# Screening films that contain tellurium for a target electron affinity

Among 8 films that contain tellurium, we look for an electron affinity of 4.33 eV, within 0.02 eV, and run WC in PySCF on one candidate at a time. The structures come from a prior relaxation with PBE. The table below lists the band gap of every candidate from earlier calculations.

```
candidate       crystal structure                     film  band gap (eV)
Hg2TeSe(11-20)               P3m1                    6.9 Å          1.141
Zn3TeSe2(110)                   –  12 Å, Te at the surface          1.294
PbTe(110)               rock salt                   11.6 Å          0.281
GeSnTeS(010)                   Cm                    8.4 Å          0.815
Ge4SnTe4S(010)                 Cm                    6.3 Å          0.648
Cd2TeSe(11-20)               P3m1                    6.8 Å          1.682
Pb3TeSe2(010)                C2/m                   20.2 Å          0.332
Ge2TeS(010)                    Cm                    8.1 Å          0.939
```

The choice follows a trend in earlier results for films that contain tellurium: a larger band gap usually comes with a smaller electron affinity. For Ge2TeS(010), the first candidate, we obtain an electron affinity of 3.95 eV. The result falls short of the target. We therefore pick PbTe(110), whose band gap is smaller at 0.281 eV, and obtain 4.34 eV. This crystal is the one the search looks for, so it ends here.